We search 8 crystals of space group Pnma for an effective hole mass of 1.791 mₑ, within 0.060 mₑ, calculating one candidate after another with PBEsol as implemented in VASP 6.6.1. Each candidate's band gap has been calculated before, and the values are gathered here.

| candidate | band gap (eV) |
|---|---|
| Ba2SnO4 | 2.83 |
| CsSnBr3 | 2.25 |
| Na2S | 2.15 |
| Al2SnO5 | 2.52 |
| PbF2 | 4.21 |
| ZnIn2O4 | 0.67 |
| Mg2SiO4 | 4.71 |
| Ba5P4 | 0.87 |

For crystals of space group Pnma, a larger band gap has mostly gone along with a larger effective hole mass in earlier results. That trend guides which candidate to try. The search opens with CsSnBr3, and its effective hole mass is 1.098 mₑ. Too low, so a larger band gap is called for. The next choice is Ba2SnO4, at 2.83 eV, and it yields 1.291 mₑ. A linear estimate from the last two results points to a band gap near 4.33 eV. The nearest remaining candidate is PbF2, at 4.21 eV, which yields 1.661 mₑ. The last two results, joined by a straight line, suggest a band gap of about 4.69 eV. The closest remaining match is Mg2SiO4, with 4.71 eV, giving 2.101 mₑ. The search ended without a match. Going by the results so far and the rule that guided the search, the wanted crystal should have a band gap between 4.21 eV and 4.71 eV, but none of the untried candidates falls in that range. The closest result was that of PbF2, at 1.661 mₑ.